Which of 16 crystals of three elements has an elastic constant C11 of 372 GPa, within 10 GPa? The elastic constant C11 is calculated with SevenNet-0 in SevenNet, one candidate at a time.

Earlier calculations give the following values of mean nearest-neighbour distance for the candidates.

```
candidate     structure  mean nearest-neighbour distance (Å)
Zr3CN2            P-3m1                                 2.31
Hf3Ge3N8             R3                                 1.91
Al3As2P           I-4m2                                 2.43
Fe4CoNi3         I4/mmm                                 2.52
ZnIn2O4          spinel                                 2.10
Ni2SeS             P3m1                                 2.19
Zn2TeSe          P4/mmm                                 2.79
AlCoNi             P3m1                                 2.45
In4NiAg            I422                                 2.85
LuNiSb     half-Heusler                                 2.71
Sc3InN4            R-3m                                 2.26
LaLuSn6          P4/mmm                                 3.31
InAg2Au            P3m1                                 2.91
Zr3Mn3Bi2           R32                                 2.79
Co3IrSi4             R3                                 2.34
Nb3Al3C5       P6_3/mmc                                 2.08
```

For crystals of three elements, earlier results suggest that mean nearest-neighbour distance and elastic constant C11 move in opposite directions: a larger mean nearest-neighbour distance usually means a lower elastic constant C11. This is how the candidates are chosen.

We start with Fe4CoNi3. Its elastic constant C11 comes out as 239 GPa. The value falls short, so the next choice is Nb3Al3C5, with a smaller mean nearest-neighbour distance of 2.08 Å. It comes out at 366 GPa. Since this lies within the tolerance, the search ends with this crystal.